For SiSnC2 (P3m1), the biaxial strain in the (0001) plane is sought that yields a band gap of 2.19 eV, with a tolerance of 0.02 eV. Answers are obtained from G0W0@PBE calculations carried out with VASP. The crystal structures were relaxed beforehand with PBEsol. The set of settings at which runs were possible comprises -2.25, -1.5, -0.75 and 0 % and no others.

A first calculation is made at 0 %, giving 2.33 eV. A result that is too high at the outermost setting leaves only one direction open. The subsequent run therefore used −1.5 %, for which the value was 2.24 eV.

A straight line through the last two runs reaches the target at approximately −2.33 %. The nearest available setting, −2.25 %, gives 2.12 eV. Although −2.25 % and −1.5 % are neighbouring settings whose results enclose the target of 2.19 eV, both remain outside the tolerance. The search therefore ends without a match. The closest result, 2.24 eV, belongs to −1.5 %, and interpolation suggests that the target would be reached at about −1.81 %.